Reaching a chosen strain normal to the plane in AlGa2As2P (Cm) by adjusting biaxial strain in the (001) plane

The question here concerns AlGa2As2P (Cm): what biaxial strain in the (001) plane brings its strain normal to the plane to −0.661 %, give or take 0.200 %? Calculations with GFN1-xTB, carried out in tblite, provide the answer. The settings available for the runs are limited to -2, -1, +1 and +2 %.

Starting at +2 %, we obtain −1.607 %. The result up to this point is too low. It is known that a crystal that is stretched in a plane usually gets thinner across it, so the setting has to be shifted accordingly, and with −1 % the calculation gives 0.854 %.

Drawing a straight line through the two latest results, we expect the target near +0.8 %. We therefore run at +1 %, the closest setting available, and obtain −0.793 %. This lies within the tolerance of the target, so the search ends here.